Among 12 crystals that contain palladium I want to find one with a maximum zone-centre phonon frequency without LO shift of 162.03 cm⁻¹, within 9.00 cm⁻¹. The maximum zone-centre phonon frequency without LO shift is computed with PET-OMat-S in UPET for one candidate after another. What I have to start with is the mean atomic mass of each candidate, listed below.

```
candidate      structure  mean atomic mass (u)
MnFe3Pd2Pt2         Pmmm                 103.2
Co2AgPd2Si5         P4mm                  57.9
Co5Pd3Si2Ge2        Pmm2                  67.9
NiPd2PtSi2          P3m1                  87.1
AgAuPdSn              Pm                 132.5
Ni6Pd               Immm                  65.5
PdPt3         Cu3Au type                 172.9
Ag5PdSn2            Pmm2                 110.4
NiPd2IrSi2          P3m1                  86.7
Mg4Pd               Ccce                  40.7
NiPdGe4             R-3m                  75.9
Au3Pd2              C2/m                 160.8
```

Earlier results tell me that, for crystals that contain palladium, the maximum zone-centre phonon frequency without LO shift mostly goes down when the mean atomic mass goes up. This guides which candidate I try next.

I start with NiPd2IrSi2, whose maximum zone-centre phonon frequency without LO shift comes out at 381.38 cm⁻¹. Since the value lies above the target, I choose a crystal with a higher mean atomic mass. This is Au3Pd2 (160.8 u), which gives 167.19 cm⁻¹. That meets the target 162.03 cm⁻¹ within the tolerance, so the search ends with this crystal.